This entry determines the share of Mg replaced by Au at which the maximum gap near the Fermi level of Mg5ZnO6 (C2/m) reaches 0.668 eV, within 0.060 eV, using PBEsol calculations in VASP 6.6.1. Calculations are available only at the following settings: 0, 6.67, 10 and 20 %.

The first run, at 0 %, gives 3.511 eV. Too high a value at the very first setting, which lies at one end of the range, leaves settings on one side only. Of these, 6.67 % is tried next and gives 1.009 eV.

A further step in the same direction, to 20 %, returns 0.510 eV. The target now lies between the results at 6.67 % and 20 %, so the next run is at 10 %, between them. It gives 0.655 eV. The search is complete after four runs, since the result lies within the tolerance.